The lattice parameter a of LiF (rock salt) as a function of share of Li replaced by K

Our task is to find the share of Li replaced by K that brings the lattice parameter a of LiF (rock salt) to 3.965 Å, within 0.060 Å. Each trial is a calculation with PBEsol, run in Quantum ESPRESSO. Not every setting can be computed. The runs are limited to 0, 25, 50, 75 and 100 %.

The search begins at 75 %, and this run gives 5.128 Å. That is too high. One run does not show which way to go, so a second run follows at 100 %. It gives 5.290 Å. That step took us away from the target. We turn around and try 50 %, obtaining 4.915 Å. The direction was right and the step too short. A run further on, at 0 %, gives 4.006 Å. This meets the target of 3.965 Å within the tolerance. The search took four runs.